Which of 10 crystals of three elements has an effective electron mass of 0.29 mₑ, within 0.02 mₑ, is determined with mTASK in VASP 6.6.1, the effective electron mass being calculated for one candidate at a time. The crystal structures had been relaxed beforehand with HSE06. For each candidate, the band gap from earlier calculations is shown in the table.

<table>
<tr><th>candidate</th><th>band gap (eV)</th></tr>
<tr><td>BaTiO3 (Amm2)</td><td>3.43</td></tr>
<tr><td>YInO3 (R3c)</td><td>4.52</td></tr>
<tr><td>KTaO3 (cubic perovskite)</td><td>3.30</td></tr>
<tr><td>ScAuO2 (R-3m)</td><td>2.76</td></tr>
<tr><td>NaScO2 (R-3m)</td><td>5.54</td></tr>
<tr><td>Sc2AlN3 (I4/mmm)</td><td>1.20</td></tr>
<tr><td>LiScO2 (R-3m)</td><td>6.03</td></tr>
<tr><td>CuScO2 (R-3m)</td><td>3.20</td></tr>
<tr><td>CdSiP2 (I-42d)</td><td>2.35</td></tr>
<tr><td>SrSnO3 (Imma)</td><td>3.35</td></tr>
</table>

Among crystals of three elements, a larger effective electron mass is mostly seen where the band gap is larger, according to earlier results. This guides the selection.

1. As the first candidate, LiScO2 is calculated, and its effective electron mass comes out as 1.49 mₑ.
2. This is too high, so a crystal with a smaller band gap is taken next: Sc2AlN3, with 1.20 eV. It gives 0.28 mₑ.

This crystal matches the target of 0.29 mₑ, and the search is stopped.